Si2GeSn (P3m1): the strain along [11-20] under uniaxial stress that gives a chosen volume per atom

The volume per atom of Si2GeSn (P3m1) is to be brought to 25.233 Å³, within 0.010 Å³, by choosing the strain along [11-20] under uniaxial stress. The calculations use tblite with GFN1-xTB. Calculations can be done at 0, +0.75, +1.5 and +2.25 % and at no other setting.

At 0 %, the first run gives 25.075 Å³. It is known that stretching a crystal usually gives it more volume. With the current value too low, the search continues at +1.5 %, which yields 25.230 Å³. The result lies close enough to 25.233 Å³, so the search stops after two runs.